Search among crystals that contain cobalt for a prescribed volume per atom

From a set of 11 crystals that contain cobalt, a crystal with a volume per atom of 11.8 Å³, within 0.4 Å³, is to be found by successive PBEsol calculations with VASP 6.6.1. The table below lists the previously known mean atomic mass of each candidate.

```
candidate,structure,mean atomic mass (u)
Co9Mo,P-6m2,62.63
Co3Cu2Pt,Cmmm,83.16
InCo3Cu3Ag3Pd2,P3m1,84.89
ScCoTe,P4/nmm,77.16
VCoO4,Cmmm,28.98
Al4CoNi2Rh,Fmm2,48.39
NbCoO4,Cmmm,35.97
YCoIr4,Cmmm,152.79
K2CoI4,P2_1/m,92.10
Ti2CoPd,Pmma,65.27
CoTe2,Pnnm,104.71
```

For crystals that contain cobalt, it is known from earlier results that the volume per atom is mostly larger where the mean atomic mass is higher. This relation is applied when candidates are chosen.

The search begins with K2CoI4, for which a volume per atom of 39.0 Å³ is calculated. As the result is too high, NbCoO4 is calculated next, its mean atomic mass of 35.97 u being lower. It yields 10.0 Å³. Taking a straight line through the preceding two results, a mean atomic mass near 39.45 u is predicted. Among the remaining crystals, Al4CoNi2Rh (48.39 u) is nearest and yields 12.0 Å³. With this value, the target of 11.8 Å³ is reached, and this crystal was taken as the answer after three runs.